**The electronic permittivity of crystals of space group R-3m that contain oxygen and the search for a wanted value**

The target is an electronic permittivity of 3.6, with a tolerance of 0.1, and the candidates are 8 crystals of space group R-3m that contain oxygen. Their electronic permittivity is calculated one by one with PBE in VASP. Earlier calculations provide the minimum direct gap of each candidate, and the table below summarises them.

| candidate | minimum direct gap (eV) |
|---|---|
| RbLi6BiO6 | 1.501 |
| CsLi6BiO6 | 1.483 |
| K2CaC2O6 | 4.352 |
| KLi6BiO6 | 1.523 |
| NaYO2 | 4.266 |
| LiAsO2 | 1.604 |
| KYO2 | 4.118 |
| NaLi6BiO6 | 1.401 |

For crystals of space group R-3m that contain oxygen, it is known from earlier results that the minimum direct gap and the electronic permittivity mostly move in opposite directions: those with a larger minimum direct gap tend to have a lower electronic permittivity. This served as a guide in choosing.

1. For NaLi6BiO6, the first candidate, the electronic permittivity is 3.9.
2. With the result too high, LiAsO2 is chosen next for its larger minimum direct gap of 1.604 eV. It gives 6.5.
3. With LiAsO2, the result moved in the direction opposite to the one suggested by the minimum direct gap. The rule of thumb is thus only approximate, and the search proceeds. With the result too high, K2CaC2O6 is chosen next for its larger minimum direct gap of 4.352 eV. It gives 2.5.
4. Since the result lies below the target, the next candidate should have a smaller minimum direct gap. This is KYO2, with 4.118 eV, and its calculation gives 3.6.

This crystal is therefore the one that was sought, found after four runs.